Here we look for a crystal among 15 films with (010) faces with an ionisation energy of 8.60 eV, within 0.20 eV, calculating the ionisation energy with HSEsol in VASP candidate by candidate. All calculations start from structures that had already been relaxed with PBE.

For each candidate, the band gap is known from earlier calculations:

| candidate | crystal structure | film | band gap (eV) |
|---|---|---|---|
| ScAlGaN3(010) | Imm2 | 8.8 Å | 3.16 |
| Sn2Sb2Se5(010) | Cm | 11.8 Å | 1.52 |
| Cu2SnS3(010) | Cc | 5.8 Å | 0.87 |
| HfTiO4(010) | P2_1/m | 5.5 Å | 5.27 |
| YScInN3(010) | – | 7 Å, Y at the surface | 2.24 |
| Li2ScBiS4(010) | C2/m | 9.5 Å | 1.81 |
| YSc3In3Bi2N9(010) | – | 7 Å, Bi at the surface | 1.25 |
| MgHf2O5(010) | Cmcm | 10.3 Å | 5.05 |
| AgBiS(010) | Pnma | 6.6 Å | 1.07 |
| KYC4(010) | C2/m | 9.7 Å | 3.55 |
| Sr2Si(010) | Pnma | 7.7 Å | 0.26 |
| TiO2(010) | Pbca | 13.9 Å | 3.66 |
| Al2InAs3(010) | Imm2 | 18.7 Å | 1.46 |
| YScAlInN4(010) | Cm | 8.8 Å | 2.24 |
| BiSb(010) | P2_1/m | 11.2 Å | 0.38 |

In earlier results for films with (010) faces, the ones with a larger band gap mostly had a higher ionisation energy as well. This serves as a guide for the search. First up is Sn2Sb2Se5(010), with a result of 5.28 eV. The value falls short, so the search turns to MgHf2O5(010), whose band gap is larger at 5.05 eV. Its result is 8.36 eV. Since the result is below the target, a crystal with a larger band gap comes next. HfTiO4(010), at 5.27 eV, gives 8.50 eV. This crystal is within the tolerance, and the search is complete.